To determine at which biaxial strain in the (0001) plane the mean nearest-neighbour distance of InAlN2 (P3m1) comes to 1.9530 Å (within 0.0010 Å), we performed a series of PBE calculations with VASP. Runs can be carried out only at -2, -1, 0, +1 and +2 %, with no intermediate settings.

At +1 %, the initial run returns 1.9739 Å. With the current value too high, the choice of the next setting follows from the fact that stretching a crystal usually moves its atoms apart. Accordingly, 0 % is calculated next and yields 1.9669 Å.

The linear estimate based on the last two runs is about -2.0 %, and the closest setting that can be used, -2 %, gives 1.9531 Å. With this result inside the tolerance, the search stops, having taken three runs in total.